Tuning the density of WMoTe2Se2 (P3m1) by pressure

At which pressure the density of WMoTe2Se2 (P3m1) reaches 8.865 g/cm³, within 0.010 g/cm³, is determined below by a series of PBE+D3(BJ) calculations in VASP. The available runs are restricted to the settings 0, 0.5, 1 and 1.5 GPa.

The first run, at 1.5 GPa, gives 9.012 g/cm³. It is known that pressure raises the density. With the present value too high, the appropriate next setting is 1 GPa, and it gives 8.938 g/cm³.

From the last two runs, a linear estimate puts the target at approximately 0.51 GPa. The next run is therefore at 0.5 GPa, the nearest setting available, and gives 8.859 g/cm³. This lies within the tolerance, and the search is complete after three runs.